Calculations with HSE06 in the unnamed plane-wave code, made for one candidate at a time, are used to identify which of 13 rhenium-doped crystals has a gap between filled and empty levels of 1.92 eV, within 0.05 eV. For each candidate, the distance to the site's neighbours is known from earlier calculations and is given here.

| candidate | crystal structure | defect | mean distance to neighbours (Å) |
|---|---|---|---|
| SiC | P6_3mc | Re-doped, cell of 32 atoms | 1.99 |
| SnS2 | Fd-3m | Re-doped, cell of 24 atoms | 2.43 |
| InCuSe2 | I-42d | Re-doped, cell of 32 atoms | 2.41 |
| SiO2 | P4_2/mnm | Re-doped, cell of 48 atoms | 1.94 |
| InP | wurtzite | Re-doped, cell of 36 atoms | 2.32 |
| SnS | Pnma | Re-doped, cell of 32 atoms | 2.38 |
| Cu2ZnSnSe4 | I-42m | Re-doped, cell of 40 atoms | 2.39 |
| Si3N4 | P31c | Re-doped, cell of 28 atoms | 1.95 |
| ScTaO4 | P2/c | Re-doped, cell of 24 atoms | 1.97 |
| GeTe | R3m | Re-doped, cell of 54 atoms | 2.77 |
| SrTiO3 | I4/mcm | Re-doped, cell of 40 atoms | 1.98 |
| ZrO2 | P4_2/nmc | Re-doped, cell of 48 atoms | 1.99 |
| TaNO | C2/m | Re-doped, cell of 36 atoms | 2.02 |

Among rhenium-doped crystals, a larger distance to the site's neighbours has mostly gone with a smaller gap between filled and empty levels in earlier results. The choice of candidate follows this. The search starts with Re-doped ScTaO4, whose gap between filled and empty levels is found to be 1.80 eV. Too low a result leads to Re-doped SiO2, a candidate with a smaller distance to the site's neighbours (1.94 Å). The calculation gives 1.92 eV. Since its value falls within the tolerance, this crystal is the one sought.